## Going through crystals that contain phosphorus to hit a chosen effective electron mass

Out of 11 crystals that contain phosphorus, which one has an effective electron mass of 0.09 mₑ, within 0.01 mₑ? We calculate effective electron mass one candidate at a time with revPBE in GPAW. All structures had already been relaxed with PBE before these calculations.

Earlier calculations give us the band gap for each candidate, listed here:

| candidate | band gap (eV) |
|---|---|
| AlGaIn3P5 (Cm) | 1.0 |
| Ga6SbAs2P3 (C2) | 0.6 |
| Al2In3P5 (Imm2) | 1.3 |
| BaSrMg4P4 (P-3m1) | 1.3 |
| LiMgP (Pnma) | 0.7 |
| K2NaGaP2 (Ibam) | 1.5 |
| Ga2In3P5 (Imm2) | 0.8 |
| Al4As3P (Pmm2) | 1.4 |
| Ga6Sb2AsP3 (C2) | 0.3 |
| Al4Sb2AsP (Cm) | 1.0 |
| AlGaInP3 (P3m1) | 1.1 |

Here's a helpful pattern: among crystals that contain phosphorus, the band gap and the effective electron mass tend to rise together. A larger band gap mostly means a larger effective electron mass.

Starting with Al2In3P5, the result is 0.12 mₑ. Too high. Next is AlGaIn3P5, whose band gap is smaller at 1.0 eV, and it gives 0.09 mₑ. So the search stops here: this crystal is the one, found after two runs.